Target: a density of 3.9 g/cm³ within 0.1 g/cm³ for SrCaCl4 (R-3m). Variable: share of Cl replaced by Br. Calculations: rev-vdW-DF2, CP2K. Runs can be made only at 0, 25, 50, 75 and 100 %.

Starting at 50 %: 3.4 g/cm³. The value is too low. One run does not give the direction, so a second run follows at 25 %: 3.1 g/cm³. Estimate (straight line, last two runs): 92 %. Available setting closest to it: 100 %, with 3.9 g/cm³. The result lies within the tolerance around the target 3.9 g/cm³. The search stops after three runs.